Candidates are 9 films that contain aluminium. Want work function at 4.755 eV, within 0.020 eV. PBEsol in GPAW 26.7.0, one at a time. Each candidate already has a calculated mean nearest-neighbour distance. The values are below.

\begin{tabular}{lrrr}
\hline
candidate & crystal structure & film & mean nearest-neighbour distance (Å) \\
\hline
Al2Ru(001) & Fddd & 4.4 Å & 2.55 \\
Al3Rh(110) & P4/mmm & 10.1 Å & 2.61 \\
Al2InCu3(11-20) & – & 8 Å, In at the surface & 2.51 \\
Al3NiCu2(10-10) & P-3m1 & 14.3 Å & 2.48 \\
YVAl6(100) & I4mm & 8.0 Å & 2.69 \\
AlRu2Mo(110) & Heusler & 8.6 Å & 2.53 \\
Al3Co(111) & Cu3Au type & 6.5 Å & 2.58 \\
Ti5Al2Ge8(010) & – & 11 Å, Al at the surface & 2.59 \\
Al2CoPt(010) & Pmc2\_1 & 20.6 Å & 2.43 \\
\hline
\end{tabular}

For films that contain aluminium, a larger mean nearest-neighbour distance mostly goes with a smaller work function. That is from earlier results. We use it to pick the next candidate.

First candidate: Al3Co(111). Work function: 4.423 eV. Too low a result points to a smaller mean nearest-neighbour distance, and Al3NiCu2(10-10), at 2.48 Å, is calculated next, yielding 4.559 eV. Under target, so smaller mean nearest-neighbour distance next. Candidate Al2CoPt(010), mean nearest-neighbour distance 2.43 Å. Result: 4.879 eV. End of search. Going by the results and the rule used, the mean nearest-neighbour distance we want is between 2.43 Å and 2.48 Å. No candidate left to try is in that window. Nearest so far: Al2CoPt(010) (4.879 eV).